We want to find, among 11 crystals with the half-Heusler structure, a crystal whose minimum direct gap is 3.14 eV, allowing 0.10 eV. The minimum direct gap is calculated for one candidate after another with GLLB-SC in GPAW. The geometry of each crystal comes from an earlier relaxation with r2SCAN. The following table shows the mean atomic mass, which is known for every candidate.

```
candidate  mean atomic mass (u)
BaSrSn                    114.6
LiMgP                      20.7
LiMgAs                     35.4
LiMgN                      15.1
ZrCoSb                     90.6
LiZnAs                     49.1
ZrCoBi                    119.7
TiCoSb                     76.2
BaSrGe                     99.2
BaSrSi                     84.3
TiRuTe                     92.2
```

Among crystals with the half-Heusler structure, a higher mean atomic mass has mostly gone with a smaller minimum direct gap in earlier results. We use this to decide which candidate to try.

The first candidate is TiRuTe, and its minimum direct gap comes out as 1.63 eV. We are below the target, so we move to a lower mean atomic mass and take LiZnAs (49.1 u). The result is 1.21 eV. Contrary to the rule of thumb, LiZnAs took us further from the target. The mean atomic mass alone does not decide the outcome, and we carry on. Since the value is too low, we pick a candidate with a lower mean atomic mass. That is LiMgN, at 15.1 u, which yields 4.66 eV. If we draw a straight line through the last two results, the target falls at a mean atomic mass of roughly 30.1 u. The closest candidate left is LiMgAs, at 35.4 u, which yields 3.21 eV. That settles it: LiMgAs, at 3.21 eV, meets the target after four runs.